# Screening of films with (001) faces that contain oxygen for a target ionisation energy

Calculations with LDA in GPAW 26.7.0 were run one candidate at a time to find which of 12 films with (001) faces that contain oxygen gives an ionisation energy of 6.504 eV within 0.080 eV. Before these calculations, all structures were relaxed with r2SCAN.

Previously calculated band gaps of the candidates are listed below.

| candidate | crystal structure | film | band gap (eV) |
|---|---|---|---|
| BaO(001) | rock salt | 13.7 Å | 2.01 |
| Al4GeO8(001) | C2/m | 22.8 Å | 2.14 |
| SiGeO4(001) | P-42_1m | 16.7 Å | 1.01 |
| CsClO4(001) | F-43m | 16.2 Å | 5.38 |
| BaTeO3(001) | P2_1/m | 13.5 Å | 2.68 |
| BaWO4(001) | I4_1/a | 12.5 Å | 4.31 |
| ZrGeO4(001) | I4_1/a | 10.5 Å | 3.64 |
| MgGeO2(001) | Pnma | 10.1 Å | 1.74 |
| SiO2(001) | rutile | 6.7 Å | 2.49 |
| HfSnO4(001) | P2_1/c | 8.0 Å | 2.20 |
| MgHf2O5(001) | Cmcm | 15.5 Å | 3.63 |
| Li2SO4(001) | P2_1/c | 7.9 Å | 5.78 |

The choice was guided by earlier results for films with (001) faces that contain oxygen, among which a larger band gap mostly went with a higher ionisation energy. ZrGeO4(001) was calculated first. Its ionisation energy came out at 7.812 eV. To bring the value down, a smaller band gap was needed. BaO(001), at 2.01 eV, was calculated and returned 3.466 eV. A linear estimate from the last two results placed the target near a band gap of 3.15 eV. The closest remaining candidate, BaTeO3(001) at 2.68 eV, returned 5.365 eV. Drawing a straight line through the last two points gave a band gap of about 3.08 eV. MgHf2O5(001), with 3.63 eV, was nearest among those left and yielded 5.755 eV. Result: no crystal found. The rule used for the search, together with the results obtained, indicated a band gap between 3.63 eV and 3.64 eV. None of the candidates not yet tried lay within those limits. The closest was MgHf2O5(001), at 5.755 eV. In total, four runs were made.